Target: a volume per atom of 32.0 Å³ for Cd3Te2S (I-4m2), give or take 0.1 Å³. The setting to find is the biaxial strain in the (100) plane. Calculations are done with PBE in GPAW. The available settings are -1, 0, +1 and +2 %. There are no runs at any other setting.

Starting point: 0 %, which gives 32.3 Å³. The value so far is too high. Since stretching a crystal usually gives it more volume, the next setting to try is -1 %, on the side that this points to. It gives 31.9 Å³.

That is close enough to 32.0 Å³, within the tolerance, so the search ends after two runs. Between the runs, interpolation puts exactly 32.0 Å³ at roughly -0.75 %.